This page records a search for the strain along [001] under uniaxial stress that brings the static permittivity of SrCu2O2 (I4_1/amd) to 14.33 (tolerance 0.10), using PBEsol as implemented in the unnamed plane-wave code. Runs can be carried out at -2, -1, 0, +1 and +2 % and at no other settings.

The first run, at 0 %, gives 14.82. A second run at +2 % is needed to find the direction, since the value so far is too high. It returns 13.95. From a linear estimate based on the last two runs, about +1.1 % is expected to give the target. The calculation is therefore run at +1 % and returns 14.29. The result is within the tolerance, so no further runs are needed. The search required three runs in total.

For reference, the runs are summarised below in the order of their execution.

```
strain (%)  static relative permittivity
0                                  14.82
2                                  13.95
1                                  14.29
```